### Locating a required defect formation energy among point defects in crystals that contain selenium

Problem: 10 point defects in crystals that contain selenium are candidates for a defect formation energy of 0.566 eV, within 0.100 eV. We calculate them one by one with PBE in GPAW 26.7.0.

From earlier calculations, the candidates have the following values of maximum shift of a host atom.

```
candidate    crystal structure                                                    defect  max. shift of a host atom (Å)
Bi2SeO2                 I4/mmm                         Cu interstitial, cell of 26 atoms                           0.31
AlGa5Se6                     –         Ga vacancy (site 3 of 3), sheet, cell of 35 atoms                           2.26
AlInCu2Se4                 I-4                Cu vacancy (site 2 of 2), cell of 31 atoms                           0.09
Cd2HgSeS2                 P3m1                          F interstitial, cell of 25 atoms                           0.29
Cd4Se3S                  Pm-3m                        Se-on-S antisite, cell of 32 atoms                           0.06
Na2SeO4                   Fddd                              Se vacancy, cell of 27 atoms                           0.37
Hf3Te3Se2S                   –  Se-on-Te antisite (site 3 of 3), sheet, cell of 27 atoms                           0.04
Pt2TeSe3                     –                       Te vacancy, sheet, cell of 23 atoms                           0.27
Ge2Sn4Te5Se               P3m1                Sn vacancy (site 4 of 4), cell of 35 atoms                           0.16
GeAsSe                       –         Ge vacancy (site 2 of 2), sheet, cell of 23 atoms                           2.13
```

Use the trend found earlier for point defects in crystals that contain selenium: a larger maximum shift of a host atom mostly means a higher defect formation energy.

First, the Se vacancy in Na2SeO4. Its defect formation energy comes out as 10.580 eV. Since the value is too high, the Se-on-Te antisite in Hf3Te3Se2S follows, its maximum shift of a host atom being smaller at 0.04 Å. It yields -0.755 eV. The last two results, on a straight line, meet the target at a maximum shift of a host atom of about 0.08 Å. Nearest among those left: the Cu vacancy in AlInCu2Se4, 0.09 Å, giving 0.410 eV. Since the value is too low, the Sn vacancy in Ge2Sn4Te5Se follows, its maximum shift of a host atom being larger at 0.16 Å. It yields 0.856 eV. After four runs, the search for 0.566 eV stops without a match. The results and the search rule require a maximum shift of a host atom between 0.09 Å and 0.16 Å, and none of the remaining candidates lies in that interval. The nearest value found was 0.410 eV, for the Cu vacancy in AlInCu2Se4.